The task is to find, among 13 crystals of space group P4mm, one with a density of 6.048 g/cm³ to within 0.200 g/cm³. I run PET-OMat-S in UPET for one candidate after another.

I start from the known mean atomic mass of the candidates, listed here.

| candidate | mean atomic mass (u) |
|---|---|
| TiAlCu2 | 50.49 |
| NiPdSi2 | 55.32 |
| CaZrPt6B | 145.84 |
| Nb2CrMoN2 | 60.30 |
| Co2Pd2IrSi5 | 66.34 |
| ZrTiPb2O6 | 64.95 |
| PtRuSiGe | 99.22 |
| Mn2Cu2SbAs | 72.27 |
| IrRuSiGe | 98.50 |
| TiAlCoNi | 48.12 |
| Li2Fe2AsP | 38.58 |
| HfTiCu3 | 83.40 |
| Ba2Pd4Bi3P | 135.83 |

Earlier results for crystals of space group P4mm show that those with a higher mean atomic mass mostly have a higher density. I use this to choose the next candidate.

1. The first candidate is IrRuSiGe, with a density of 11.822 g/cm³.
2. Above the target. A crystal with a lower mean atomic mass comes next, Li2Fe2AsP with 38.58 u, giving 4.588 g/cm³.
3. The straight line through the last two results crosses the target at a mean atomic mass near 50.67 u. The nearest candidate still open is TiAlCu2, with 50.49 u, and its result is 6.045 g/cm³.

TiAlCu2 meets the target with 6.045 g/cm³, after three runs.